**Finding the pressure that gives ZrN (rock salt) a desired Young's modulus**

This section seeks the pressure at which ZrN (rock salt) attains a Young's modulus of 363.70 GPa, to within 2.00 GPa, using PET-OMAD-S as implemented in UPET 0.3.1. Calculations are available only at 0, 2.5, 5 and 10 GPa, so the answer can be given only in terms of these settings.

Starting at 0 GPa, the first run returns 339.08 GPa.
The opening run used a setting at the limit of the range, and its value turned out to be too low. This left only one side of the range open, so the search moved on to 2.5 GPa, where the value was 353.52 GPa.
Drawing a straight line through the two most recent runs places the target at roughly 4.3 GPa, so the next run is made at the nearest available setting, 5 GPa, and gives 364.86 GPa.
The result is thus within the tolerance, which concludes the search after three runs.